Tuning the change in volume per atom of SiGeO4 (P6_3) by pressure

For SiGeO4 (P6_3) we search for the pressure that gives a change in volume per atom of -6.57 % within 0.50 %. Each run is a PBE calculation in VASP. Only 3, 6, 9 and 12 GPa are available as settings for a run.

Our first setting is 12 GPa. It gives -17.02 %.

The first run sat at one end of the available range and came out too low, so only settings on one side remain. The next run uses 9 GPa and gives -14.40 %.

The last step went the right way but not far enough, so we go further, to 6 GPa. It gives -11.06 %.

Drawing a straight line through the last two points puts the target near 2.0 GPa. So we go to 3 GPa, which gives -6.51 %.

That meets the target of -6.57 % within the tolerance, so no further runs are needed.